### Choosing the biaxial strain in the (001) plane to tune the volume per atom of Zr3Hf2O10 (I4/mmm)

We searched for the biaxial strain in the (001) plane that brings the volume per atom of Zr3Hf2O10 (I4/mmm) to 11.037 Å³ within 0.030 Å³, using PBE in VASP. No setting other than 0, +1, +2 and +3 % can be run.

A first calculation at +2 % yields 11.424 Å³. The current value is too high. Stretching a crystal usually gives it more volume, so 0 % is the next choice, and it gives 11.053 Å³. The result is within tolerance, which ends the search after two runs.